This entry tracks the search for the shear strain between [001] and [110] that brings the minimum direct gap of SiC (zinc blende) to 5.633 eV, within 0.020 eV, using HSE06@PBE calculations in GPAW. Before these calculations, all structures had been relaxed with PBE. We only have calculations at 0, +1.5, +3 and +4.5 %, so those are the settings to choose from.

A first calculation at 0 % comes out at 5.747 eV.

An extreme setting was tried first. The value there is too high. Only one direction is left open. Setting +1.5 % is run next. It yields 5.646 eV. This lands within the tolerance around the target of 5.633 eV, so no further runs are needed.